**Screening crystals that contain bismuth by Young's modulus**

One at a time, candidates from 13 crystals that contain bismuth are calculated with PBE in GPAW until one shows a Young's modulus of 35.26 GPa, within 2.00 GPa.

Previous calculations provide the volume per atom for all candidates.

| candidate | volume per atom (Å³) |
|---|---|
| ScBi (rock salt) | 27.357 |
| Mg3Bi2 (P-3m1) | 28.519 |
| Ba2AgAuBi2 (P-3m1) | 34.027 |
| Li3LaBiP (P3m1) | 21.232 |
| KHf2BiO6 (P4/mmm) | 14.184 |
| K3Bi (P6_3/mmc) | 46.011 |
| BaAuBi (P6_3/mmc) | 33.925 |
| InBi (wurtzite) | 39.802 |
| NiPdBi2 (P-3m1) | 21.515 |
| BiSb (P2_1/m) | 34.634 |
| CaMg2Bi2 (P-3m1) | 30.676 |
| TlBiSeS (C2/m) | 29.121 |
| BaLiBi (P-62m) | 34.285 |

For crystals that contain bismuth, previous results indicate that the Young's modulus is mostly lower where the volume per atom is larger. The search uses this to select candidates.

For TlBiSeS, the first candidate, the calculated Young's modulus is 52.05 GPa. To bring the value down, a crystal with a larger volume per atom is needed. CaMg2Bi2, with 30.676 Å³, gives 55.42 GPa. Against the rule of thumb, CaMg2Bi2 moved the value away from the target. The volume per atom alone does not decide the result, and the search continues. To bring the value down, a crystal with a larger volume per atom is needed. Ba2AgAuBi2, with 34.027 Å³, gives 53.01 GPa. The result is too high. The next candidate therefore has a larger volume per atom: BiSb, at 34.634 Å³, which gives 44.66 GPa. This is too high, so a crystal with a larger volume per atom comes next: InBi, with a volume per atom of 39.802 Å³. It gives 36.55 GPa. This crystal meets the target, and the search ends after five runs.